# Searching crystals of space group Pm for a given effective hole mass

I wanted one of 15 crystals of space group Pm with an effective hole mass of 1.28 mₑ, within 0.04 mₑ. The candidates were calculated one by one with GLLB-SC in GPAW. The atomic positions and cells were relaxed with r2SCAN first, and the calculations here were run on those structures. For each candidate, the band gap is already available from earlier calculations:

<table>
<tr><th>candidate</th><th>band gap (eV)</th></tr>
<tr><td>ZnCd3Se4</td><td>1.5</td></tr>
<tr><td>Cd6TeSe3S2</td><td>1.1</td></tr>
<tr><td>Ta3VO10</td><td>2.8</td></tr>
<tr><td>Ge2Sn6Te2Se5S</td><td>1.3</td></tr>
<tr><td>Ga7BN8</td><td>3.6</td></tr>
<tr><td>MgZnCd2Te4</td><td>1.8</td></tr>
<tr><td>Zn4Cd4Te5Se3</td><td>1.2</td></tr>
<tr><td>Zn4TeSeS2</td><td>1.8</td></tr>
<tr><td>ZnCd3S4</td><td>2.5</td></tr>
<tr><td>Mg3ZnCd4Te5Se3</td><td>1.9</td></tr>
<tr><td>ZnCd3Te4</td><td>1.4</td></tr>
<tr><td>Mg2Zn2Cd4Te5Se3</td><td>1.5</td></tr>
<tr><td>Zn6WMoN8</td><td>3.5</td></tr>
<tr><td>AlInB2N4</td><td>2.1</td></tr>
<tr><td>MgZn3O4</td><td>3.0</td></tr>
</table>

The earlier results for crystals of space group Pm point to a trend: a larger band gap mostly goes along with a larger effective hole mass. That's what guides the choice here.

The first calculation is for Zn4Cd4Te5Se3. It gives 0.23 mₑ.

The value falls short, so the search moves to a larger band gap. AlInB2N4, with 2.1 eV, comes out at 0.71 mₑ.

From the last two results, a linear estimate gives a band gap of about 3.2 eV. Of the remaining crystals, MgZn3O4 is nearest with 3.0 eV. Its result is 0.94 mₑ.

Too low means going to a larger band gap. For Zn6WMoN8 (band gap 3.5 eV) the result is 1.28 mₑ.

This crystal fits 1.28 mₑ, which means the search is over after four runs.